Runs with PBEsol in VASP search for the pressure that brings the volume per atom of Mg3PbS4 (R3m) to 22.66 Å³, within 0.10 Å³. At 0, 1.5, 3, 4.5 and 6 GPa a run is possible, and at no other setting.

The first run, at 0 GPa, gives 25.01 Å³. So far the result is too high, and pressure lowers the volume per atom. That points to 3 GPa, which gives 23.70 Å³. Drawing a straight line through the last two results puts the target at about 5.4 GPa. The run at 6 GPa, the nearest setting, gives 22.66 Å³. Here the search ends, since the result is within the tolerance.